Calculations with PBEsol in VASP 6.6.1 are used to identify the biaxial strain in the (001) plane that brings the mean nearest-neighbour distance of TiSi2 (Fddd) to 2.5322 Å, within 0.0007 Å. Only the settings 0, +1.2, +2.4 and +3.6 % are accessible to calculation.

A first calculation is carried out at 0 % and returns 2.5230 Å. The result so far is too low. The relation that stretching a crystal usually moves its atoms apart determines the side on which the search continues, and the calculation at +2.4 % yields 2.5319 Å. The value falls within the accepted tolerance, which brings the search to an end after two runs.